The aim is to find the biaxial strain in the (110) plane at which the density of Ta (bcc) reaches 16.305 g/cm³, within 0.030 g/cm³. Calculations with PET-OMat-S in UPET are used to answer this. Runs can be performed at 0, +1.5, +3 and +4.5 %, and at no settings in between.

The search begins at 0 %, with a result of 16.463 g/cm³. At this point the result is too high. It is known that stretching a crystal usually lowers its density. This points the search toward +3 %, where the value is 16.113 g/cm³. According to a straight line through the previous two runs, the target lies at about +1.4 %. At +1.5 %, the setting closest to this, the calculation gives 16.307 g/cm³. The result lies within the tolerance, and the search is complete after three runs.

The following table gathers every run from the preceding description, in chronological order.

| strain (%) | density (g/cm³) |
|---|---|
| 0 | 16.463 |
| 3 | 16.113 |
| 1.5 | 16.307 |